### Finding the strain along [100] under uniaxial stress that gives Cu2Ag2SO (Cmm2) a chosen minimum direct gap

The question is at which strain along [100] under uniaxial stress the minimum direct gap of Cu2Ag2SO (Cmm2) reaches 0.574 eV, within 0.005 eV. Calculations with PBE in CP2K answer it. Runs are available only at the following settings: -3, -2, -1 and 0 %.

At 0 % the result is 0.601 eV.

The opening run used the extreme setting at one end. Its value lay above the target. The remaining candidates all lie on one side of it. Of these, -1 % comes next. It yields 0.571 eV. The result matches the target of 0.574 eV within the tolerance. The search stops after two runs.